## Finding the biaxial strain in the (0001) plane that gives HgSe (P3_221) a target volume per atom

The target here is a volume per atom of 26.05 Å³ for HgSe (P3_221), accepted within 0.04 Å³. Runs at different values of the biaxial strain in the (0001) plane are calculated with PBE+D3(BJ) in the unnamed plane-wave code until one meets it. Calculations are possible at 0, +0.75, +1.5 and +2.25 %. Settings in between these values are not covered.

A first run is made at 0 %. It gives 25.83 Å³. So far the value is too low. It is known that stretching a crystal usually gives it more volume, and this points to +1.5 % as the next setting. The run there returns 26.30 Å³. A straight line through the last two runs reaches the target at about +0.70 %. The nearest available setting is +0.75 %, which gives 26.06 Å³. The search is complete after three runs, because this value is within the tolerance.